Calculations with PBE in Elk are used to determine the strain along [001] under uniaxial stress at which the minimum direct gap of ZrO2 (P4_2/nmc) equals 3.87 eV, within a tolerance of 0.02 eV. Before the present calculations, all structures were relaxed with PBEsol. Calculations can be carried out only at the following settings: -2.4, -1.2, 0, +1.2 and +2.4 %.

Starting at 0 %, the value comes out as 4.16 eV.

Too high so far. To find out which way the value moves, we try +1.2 % and obtain 4.18 eV.

The value moved away from the target. The search therefore turns to -1.2 %, on the other side, which gives 4.02 eV.

From the last two runs, a linear estimate gives about -3.4 %. The next run is made at -2.4 %, the setting closest to it, with the result 3.86 eV.

This agrees with the target of 3.87 eV within the tolerance, which concludes the search after four runs.